# Choice of a crystal with a prescribed density of states near the Fermi level from crystals that contain nickel

Among 9 crystals that contain nickel, one with a density of states near the Fermi level of 1.29 states/eV per atom, within 0.04 states/eV per atom, was sought by calculating candidates in sequence with Quantum ESPRESSO 7.5 and PBEsol. Earlier calculations provide the following values of the volume per atom for the candidates.

\begin{tabular}{lr}
\hline
candidate & volume per atom (Å³) \\
\hline
TiNi3Si3Ge (Pm) & 13.0 \\
ZnNiRu2 (P4/mmm) & 12.6 \\
NiRuSi4 (P4/mmm) & 13.9 \\
TiZn2Ni (Heusler) & 12.9 \\
La2ZnNiSb4 (P-4m2) & 24.0 \\
NiPd2PtSi4 (Pm) & 14.0 \\
TaAlNi (Cmmm) & 14.1 \\
NiPdSiGe (Pm) & 13.9 \\
CoNi3 (Cu3Au type) & 10.4 \\
\hline
\end{tabular}

Among crystals that contain nickel, a larger volume per atom has mostly gone with a lower density of states near the Fermi level in earlier results. This guided the choice of candidates.

A first calculation for NiPdSiGe gave 0.26 states/eV per atom. To bring the value up, I chose CoNi3, whose volume per atom is smaller at 10.4 Å³. Its result was 1.49 states/eV per atom. A straight line through the last two results put the target at a volume per atom of about 11.0 Å³. Of the remaining candidates, ZnNiRu2 came nearest (12.6 Å³) and gave 1.28 states/eV per atom. With this result inside the tolerance, this crystal is the one sought, found after three runs.